**Finding the thickness of a film with (110) faces that gives In2AsP (I-42d) a chosen ionisation energy**

Runs with PBEsol in CP2K are used to find the thickness of a film with (110) faces that brings the ionisation energy of In2AsP (I-42d) to 5.25 eV, within 0.02 eV. All structures had first been relaxed, using PBE. Calculations are available only at 4.3, 8.6, 12.9 and 17.2 Å.

A first run at 12.9 Å yields 4.96 eV. A second run is needed to find the direction, as the value is too low. At 4.3 Å it gives 5.25 eV. That lies close enough to the target of 5.25 eV, and the search stops here.